The aim is to find, among 14 crystals that contain strontium, one with a formation energy of -2.7221 eV/atom (tolerance 0.1000 eV/atom). Each candidate is calculated in turn with PBEsol in SIESTA. From earlier calculations, the candidates have the following volumes per atom:

```
candidate                  volume per atom (Å³)
Sr2VMnO6 (P4/mmm)                         11.00
Sr2SiCN4 (C2/m)                           17.61
SrCaZr2O6 (Pmm2)                          14.08
Sr4Bi2PN (Amm2)                           29.99
Sr5AlCd4 (P4/mmm)                         30.07
SrLaZnSbO6 (F-43m)                        12.78
Sr2TaAlS6 (C2/m)                          21.13
Sr4Li4Al3Sn (P3m1)                        27.52
SrLiN (P4_2/mmc)                          17.81
Sr2VGaO6 (P4/mmm)                         11.51
SrAgAu4 (Cmmm)                            21.01
SrAuH3 (cubic perovskite)                 12.01
BaSrZrRuO6 (Pmmm)                         13.24
BaSrCuO3 (Imm2)                           15.62
```

Earlier results show that, for crystals that contain strontium, the formation energy is mostly higher when the volume per atom is larger. This guides which candidate comes next.

For SrAgAu4, the first candidate, the result is -0.4077 eV/atom.

Since the value is too high, we pick Sr2VGaO6 with its smaller volume per atom (11.51 Å³) and obtain -2.7366 eV/atom.

This lies close enough to the target of -2.7221 eV/atom, which makes this crystal the answer.